### Reaching a wanted band gap in SiGeO4 (C2/m) by adjusting the pressure

We now ask at which pressure the band gap of SiGeO4 (C2/m) reaches 2.93 eV, to within 0.01 eV, and we answer this with calculations using vdW-DF-cx in SIESTA 5.4.2. The geometries entering these calculations come from a prior relaxation with PBEsol. The only settings at which we can run the calculation are 0, 1.5, 3 and 6 GPa.

Our first run is made at 0 GPa and returns 2.78 eV.

The first run was made at one end of the range of settings, and its value came out too low. Only settings on one side of it are left to try, so we turn next to 1.5 GPa, which gives 2.85 eV.

A straight line through the last two runs reaches the target at about 3.2 GPa. The nearest available setting is 3 GPa, which gives 2.93 eV.

The result therefore lies close enough to the target of 2.93 eV, and we stop after three runs.

The table below collects all of the runs just described, listed in the order in which they were carried out.

| pressure (GPa) | band gap (eV) |
|---|---|
| 0 | 2.78 |
| 1.5 | 2.85 |
| 3 | 2.93 |